I want to find, among 14 crystals of three elements, one with a formation energy of -0.45 eV/atom, within 0.07 eV/atom. I compute the candidates one after another with PBE in VASP.

For each candidate the mean nearest-neighbour distance is available from earlier calculations and is listed here.

```
candidate,structure,mean nearest-neighbour distance (Å)
Al5Cu3Ru2,P4/mmm,2.57
TiSiO4,P6_3mc,1.66
CuSbTe2,R3m,2.71
Si2Ge3Sn,P3m1,2.48
YNiBi,half-Heusler,2.81
Sc5GaN6,P-6m2,2.13
Co4IrSi10,I4/mmm,2.33
LiInO2,P-6m2,2.11
FeNi6Pt,Pmm2,2.51
Zn4TeO3,P-43m,2.14
Co2NiPt,Cmmm,2.56
ZrNb2C,P6_3/mmc,2.43
Si3Ge3Sn2,Pm,2.49
Zn2GeO3,P6_3mc,2.03
```

I guide the choice by a trend seen in earlier results for crystals of three elements: those with a larger mean nearest-neighbour distance mostly have a higher formation energy.

I begin with TiSiO4 and obtain a formation energy of -2.93 eV/atom. Too low. The next candidate has a larger mean nearest-neighbour distance: Co2NiPt (2.56 Å). The result is -0.03 eV/atom. The linear estimate points to a mean nearest-neighbour distance of about 2.43 Å. I take ZrNb2C, whose mean nearest-neighbour distance of 2.43 Å is nearest among the remaining ones, and get -0.33 eV/atom. Drawing a straight line through the last two results gives a mean nearest-neighbour distance of about 2.38 Å for the target. Of those left, Co4IrSi10 is closest, at 2.33 Å. The result is -0.47 eV/atom. Co4IrSi10 meets the target of -0.45 eV/atom with -0.47 eV/atom. The search took four runs.